Density search among crystals that contain nitrogen

The density of 14 crystals that contain nitrogen is calculated one by one with SevenNet-0 (SevenNet) until one reaches 3.0 g/cm³ within 0.2 g/cm³. Mean atomic mass of each candidate, already known:

| candidate | structure | mean atomic mass (u) |
|---|---|---|
| InBN2 | P-4m2 | 38.41 |
| Zr2VCN2 | P-3m1 | 45.57 |
| Ti2CrN3 | P-3m1 | 31.63 |
| AlB4P4N | R3m | 20.81 |
| CuAg2C3S3N3 | Cm | 37.79 |
| Ti2CN | Pmmn | 30.44 |
| Nb4CN3 | Pmmm | 53.21 |
| GaCu3N | Pm-3m | 54.87 |
| Hf2Ti3N5 | I4/mmm | 57.06 |
| Hf2TiCN2 | Imm2 | 74.15 |
| Sn3N4 | P6_3/m | 58.88 |
| YSc3In2B3N9 | P31m | 33.99 |
| Ge2SnN4 | R3m | 45.71 |
| Al4As3N | I-42m | 43.34 |

Among crystals that contain nitrogen, those with a higher mean atomic mass have mostly had a higher density in earlier results, so the search uses mean atomic mass as a guide.

The first candidate, Hf2Ti3N5, gives 9.0 g/cm³. Above target. The next candidate, AlB4P4N, has a lower mean atomic mass of 20.81 u and returns 3.0 g/cm³. That meets the target of 3.0 g/cm³, so this crystal is the one looked for. Stopped after two runs.